### Setting the mean nearest-neighbour distance of Al2Cu (P-3m1) by thickness of a film with (10-10) faces

Calculations with PBEsol in VASP determine at which thickness of a film with (10-10) faces the mean nearest-neighbour distance of Al2Cu (P-3m1) reaches 2.462 Å, to within 0.002 Å. Only the settings 7.4, 9.8, 12.3 and 14.7 Å can be computed.

Starting at 9.8 Å, the value is 2.471 Å. This is too high, and a single run does not show which way to go. A second run at 14.7 Å gives 2.496 Å.

The last step went the wrong way. The next run, on the other side at 7.4 Å, gives 2.463 Å. The value falls within the tolerance, and no further runs are needed.